Searching point defects in crystals that contain carbon for a given substitution energy

We seek, among 9 point defects in crystals that contain carbon, one with a substitution energy of 6.11 eV (tolerance 0.09 eV). Candidates are calculated one by one with PET-MAD-S 1.6 in UPET 0.3.1.

We begin with the change in volume per atom of each candidate, known from earlier calculations.

```
candidate,crystal structure,defect,change in volume (%)
WSiC2,R3m,"B-doped, cell of 28 atoms",0.953
Si2GeSnC2,P3m1,"Al-doped, cell of 24 atoms",-0.195
Ti3CN2,P-3m1,"Sn-doped, cell of 24 atoms",2.376
Ti4AlInC2,P-6m2,"N-doped, cell of 32 atoms",-0.725
ScCrC2,P6_3/mmc,"N-doped, cell of 32 atoms",-0.651
Hf2TlC,P6_3/mmc,"N-doped, cell of 32 atoms",-0.517
HfNbC2,P4/mmm,"Zr-doped, cell of 32 atoms",0.337
NbMo2CN2,P3m1,"B-doped, cell of 24 atoms",0.716
SnGeSiC,R3m,"Ga-doped, cell of 32 atoms",-0.070
```

For point defects in crystals that contain carbon, earlier results show the substitution energy is mostly higher where the change in volume per atom is larger. That points the way.

We begin with N-doped ScCrC2, which gives -0.62 eV.

Since the value falls short of the target, we choose a larger change in volume per atom: Sn-doped Ti3CN2 (2.376 %), which gives 6.11 eV.

That is close enough to the target, so this crystal is the answer.